I looked for the biaxial strain in the (001) plane at which SnPbTeSe (P4/mmm) has a volume per atom of 33.917 Å³, allowing 0.100 Å³ either way, and used PBE in Quantum ESPRESSO for every run. The settings are limited to 0, +1.2, +2.4 and +3.6 %, so any run has to use one of them.

The first run, at 0 %, gave 31.733 Å³. The value so far is too low. Since stretching a crystal usually gives it more volume, I moved to +2.4 %, which gave 33.155 Å³. A linear estimate from the last two runs points to about +3.7 %. I used +3.6 %, the closest available setting, and it gave 33.870 Å³. Since this lies within the tolerance, no further runs were needed. The search took three runs in total.